For Si4Ge5C3 (Cm), the task is to find the share of Ge replaced by Sn at which the mean nearest-neighbour distance comes to 2.106 Å, give or take 0.005 Å. The runs were done with PBE in VASP 6.6.1. Keep in mind that we can only run the calculations at 0, 20, 60, 80 and 100 %, so the answer has to be one of those settings.

The first run, at 80 %, gives 2.075 Å. That is too low, and one run alone does not tell which way to go, so the second run is at 60 %. It gives 2.062 Å. This took the result further from the target. The next run is therefore on the other side, at 100 %, giving 2.104 Å. Since this is within the tolerance, the search is finished, with three runs in total.